# Finding the biaxial strain in the (001) plane at which Ta (bcc) attains a chosen strain normal to the plane

At what biaxial strain in the (001) plane does Ta (bcc) reach a strain normal to the plane of 0.96 %, within 0.20 %? I addressed this with a series of PBE calculations in VASP. Calculations can be carried out only at the following settings: -1.5, -0.75, +0.75 and +1.5 %.

I started the search at −1.5 %, which gave 1.92 %. The value obtained so far was too high. Since a crystal that is stretched in a plane usually gets thinner across it, I chose +0.75 % as the next setting, which gave −0.93 %.

A straight line through the last two runs reaches the target at about −0.74 %. The nearest available setting is −0.75 %, which gave 0.96 %. This lies within the tolerance around the target of 0.96 %, so I ended the search after three runs.